This search looks for the share of Sn replaced by Ti that gives SnS2 (CdI2 type) a lattice parameter a of 3.603 Å, allowing 0.010 Å. All runs are done in VASP 6.6.1 with r2SCAN+D3(BJ). Only the settings 0, 33.3, 66.7 and 100 % are accessible to the calculations.

The search starts at 0 %, which gives 3.658 Å. The first run used the outermost setting and gave a value that is too high. Only settings on one side remain, so the next run uses 33.3 %. It gives 3.602 Å.

That lies within the tolerance, so no further run is needed. Total: two runs. Between the runs, the interpolated setting for exactly 3.603 Å is about 32.7 %.